In this example we had 15 films that contain lead and wanted to find one with an ionisation energy of 5.16 eV, within 0.05 eV. We calculated the ionisation energy with HSE06 in VASP, one candidate at a time. Before these calculations, the crystal structures had been relaxed with PBE.

For each candidate, the band gap was available from earlier calculations, and we gathered these values into the table below.

```
candidate,crystal structure,film,band gap (eV)
Sn2Pb3S5(010),C2/m,8.4 Å,1.693
Pb5TeS4(010),C2/m,8.6 Å,1.890
PbF2(111),fluorite,6.9 Å,5.804
MgPbTeSe(11-20),R3m,6.4 Å,1.295
PbS(10-10),P6_3mc,7.1 Å,1.487
SnPbSe2(100),P4/nmm,4.3 Å,1.873
Pb2SeS(11-20),R-3m,4.3 Å,2.318
Pb4SeS3(11-20),R-3m,10.7 Å,0.714
Pb5Te2Se3(100),C2/m,19.4 Å,1.032
Sn4PbTe5(110),I4/mmm,6.4 Å,1.101
MgPbSeS(11-20),R3m,4.0 Å,3.296
Pb3TeSeS(11-20),P3m1,6.6 Å,1.176
MgPbO2(100),P4/nmm,9.6 Å,2.304
PbSe(110),rock salt,4.4 Å,2.208
PbSbBrO2(100),I4mm,7.9 Å,2.758
```

Our choice was guided by earlier results for films that contain lead. In those, a larger band gap had mostly come with a higher ionisation energy. We started with MgPbTeSe(11-20). Its ionisation energy was 5.03 eV. Since the value was too low, the next candidate needed a larger band gap. We took Sn2Pb3S5(010) (1.693 eV), which gave 4.92 eV. Against the rule of thumb, Sn2Pb3S5(010) took us further from the target. This showed that the band gap alone did not decide the result, and the search went on. Since the value was too low, the next candidate needed a larger band gap. We took PbSe(110) (2.208 eV), which gave 5.26 eV. We drew a straight line through the last two results. It reached the target at a band gap of about 2.057 eV, so we took Pb5TeS4(010), the closest remaining candidate at 1.890 eV. It gave 5.15 eV. This was the crystal we had been looking for, so the search stopped here.